**Finding one of the crystals that contain gallium with the wanted electronic permittivity**

We have been working through 9 crystals that contain gallium to find one with an electronic permittivity of 5.66, within 0.20, by calculating the electronic permittivity of each candidate in turn with PBEsol in VASP 6.6.1.

Earlier calculations have already given the band gap for every candidate, and these values are collected in the following table.

```
candidate  structure  band gap (eV)
ZnGa2S4        I-42m           1.97
Sc4AlGaN6       C2/m           0.60
AlGa2P3         Imm2           1.47
YGaN2           R-3m           1.44
Ga2TeS2       I4_1md           1.99
Ga3AlN4        P-43m           2.32
LuGaO3           R3m           1.33
LiGaF4         P-43m           5.57
AlGaIn2O6      P-6m2           1.79
```

The selection was guided by the trend seen earlier for crystals that contain gallium, in which a larger band gap mostly comes with a lower electronic permittivity.

The search opened with AlGa2P3, which gave 9.82.

This is too high, so we turned next to a crystal with a larger band gap, namely Ga3AlN4, whose band gap is 2.32 eV. It gave 5.53.

This is the crystal that was sought, so the search ended here after two runs.